At which share of Bi replaced by Ga does the lattice parameter a of AlBi3O6 (R3) come to 5.7673 Å, within 0.0400 Å? Calculations with PBEsol in VASP 6.6.1 answer this. Calculations can be run only at the following settings: 0, 33.3, 50, 83.3 and 100 %.

A first run at 33.3 % gives 5.4434 Å.

The value is below the target. With only one run it is not yet clear which direction raises it, so the next run is at 50 %, which gives 5.1493 Å.

A straight line through the last two runs reaches the target at about 15 %. The nearest available setting is 0 %, which gives 5.7789 Å.

This is within the tolerance, so the search ends here after three runs.